We want the density of YIr2 (cubic Laves) to be 14.536 g/cm³, within 0.010 g/cm³, and vary the biaxial strain in the (001) plane to get there. The calculations use MACE-MPA-0 in MACE 0.3.16. Possible runs are restricted to the settings -1.5, -1, -0.5 and 0 %.

We start at 0 % and obtain 14.412 g/cm³. The value so far is too low. Since stretching a crystal usually lowers its density, the next setting should lie on the side that corrects this, so the next run uses -0.5 %. It gives 14.477 g/cm³. Drawing a straight line through the last two points puts the target near -0.95 %. We run at -1 %, the closest setting, and get 14.541 g/cm³. The result falls within the tolerance. No further runs are needed.

For reference, here are the runs described above, listed in the order they were done.

```
strain (%)  density (g/cm³)
0                    14.412
-0.5                 14.477
-1                   14.541
```